CaSi2 (R-3m): adjusting the share of Si replaced by Ge to obtain a set density

This search looked for the share of Si replaced by Ge that gave CaSi2 (R-3m) a density of 2.4 g/cm³, within 0.1 g/cm³. The density was calculated with PBEsol, using GPAW. For this question, the available settings were 0, 37.5, 50, 87.5 and 100 %, and each run used one of these values.

The first run, at 87.5 %, gave 4.1 g/cm³. The value was above the target. Since one run could not show the direction, a second run was made at 100 %, which gave 4.4 g/cm³. The last two runs, joined by a straight line, pointed to about 17 %. Since the nearest available setting was 0 %, the run was made there. It gave 2.4 g/cm³. This was within the tolerance of the target, so the search ended.